# Looking for the pressure that gives In2TeS (R-3m) the wanted lattice parameter c

This search looks for the pressure that brings the lattice parameter c of In2TeS (R-3m) to 19.905 Å (tolerance 0.010 Å). Calculations use PBEsol in GPAW 26.7.0. The available settings are limited to 0, 0.5, 1 and 1.5 GPa, and the answer must be sought among these.

We started at 0 GPa and got 20.051 Å. The value so far is too high. Since pressure usually shortens the lattice parameters, the next run uses 1 GPa, which gives 19.905 Å. That matches 19.905 Å within the tolerance. Search finished.